The task is to find a crystal with a mean nearest-neighbour distance of 2.09 Å among 14 crystals of three elements. A result within 0.03 Å counts. We run r2SCAN in the unnamed plane-wave code, one candidate at a time. Below is the known mean atomic mass of each candidate.

\begin{tabular}{lrr}
\hline
candidate & structure & mean atomic mass (u) \\
\hline
Al2CoNi & P2\_1 & 42.90 \\
BaTiO3 & R3m & 46.64 \\
Al3CuIr & P3m1 & 67.34 \\
AlNi2W & Heusler & 82.05 \\
AlGa5N6 & R3 & 38.30 \\
ZnNiSn8 & C222 & 107.38 \\
HfSiO4 & I4\_1md & 45.10 \\
Nb2GaC & P6\_3/mmc & 66.89 \\
HfGe5N8 & R-3m & 46.69 \\
LaScGe & I4/mmm & 85.50 \\
TiMoC2 & P-6m2 & 41.96 \\
LiTaO2 & P6\_3/mmc & 54.97 \\
Nb3VN4 & Pmm2 & 48.21 \\
LuTaN2 & P6\_3/mmc & 95.98 \\
\hline
\end{tabular}

We can use a trend seen in crystals of three elements. Those with a higher mean atomic mass mostly have a larger mean nearest-neighbour distance.

The first candidate is Nb3VN4. Its mean nearest-neighbour distance comes out at 2.15 Å. Since the value exceeds the target, the next candidate should have a lower mean atomic mass. This is Al2CoNi, at 42.90 u, which yields 2.37 Å. Al2CoNi did not behave as the rule of thumb predicts. Its result lies further from the target. So more than the mean atomic mass is at play. On to the next step. Since the value exceeds the target, the next candidate should have a lower mean atomic mass. This is AlGa5N6, at 38.30 u, which yields 1.92 Å. From a straight line through the last two results, we expect the target near a mean atomic mass of 40.04 u. Among those left, TiMoC2 is nearest, with 41.96 u. There we get 2.07 Å. We have found the crystal we were looking for. The search is over.